**Ge2SnN4 (Imma): biaxial strain in the (001) plane needed for a given in-plane stress**

At which biaxial strain in the (001) plane does Ge2SnN4 (Imma) have an in-plane stress of 7.32 GPa? Tolerance 0.80 GPa. Runs use r2SCAN+rVV10 in the unnamed code. The available settings are -2, -1, +1 and +2 %. Nothing in between can be run.

At −2 % the value is −8.49 GPa.

The result is too low. From physics, more stretching needs more tensile stress. So the search goes to −1 %. It gives −4.04 GPa.

A line through the last two points hits the target near +1.6 %. Closest option is +2 %. Got 7.08 GPa.

This meets the target of 7.32 GPa. Done after three runs.